On the thickness of a film with (110) faces needed for a given electron affinity in BN (zinc blende)

Calculations with HSE06@PBE in GPAW 26.7.0 are used to find at which thickness of a film with (110) faces the electron affinity of BN (zinc blende) comes to 3.82 eV, within 0.07 eV. Before these calculations, the structures were relaxed with another method, PBEsol. Runs could be performed at 3.8, 8.9, 14 and 19.1 Å and at no other settings.

Starting at 14 Å, the value obtained is 3.62 eV. This is too low, and one run does not show which way to go, so a second run is made at 8.9 Å. It gives 3.79 eV. The result falls within the tolerance, which concluded the search.